Finding the thickness of a film with (11-20) faces at which CoAg (WC type) reaches a target surface energy

Which thickness of a film with (11-20) faces gives CoAg (WC type) a surface energy of 0.54 J/m²? We accept results within 0.02 J/m². The calculations use the chgnet package with CHGNet 0.3.0. Only a fixed set of settings can be used. These are 4.1, 5.4, 6.8 and 8.1 Å.

Our first calculation is at 4.1 Å. It yields 0.91 J/m².

The first setting lies at the end of the range. Its value is too high. So the search continues on the one side that is left, with 6.8 Å. This gives 0.68 J/m².

We moved the right way but not far enough. At 8.1 Å we get 0.53 J/m².

The value matches 0.54 J/m² within the tolerance, and no further run is needed.

The following table collects the runs described above. The first run made is at the top.

| thickness (Å) | surface energy (J/m²) |
|---|---|
| 4.1 | 0.91 |
| 6.8 | 0.68 |
| 8.1 | 0.53 |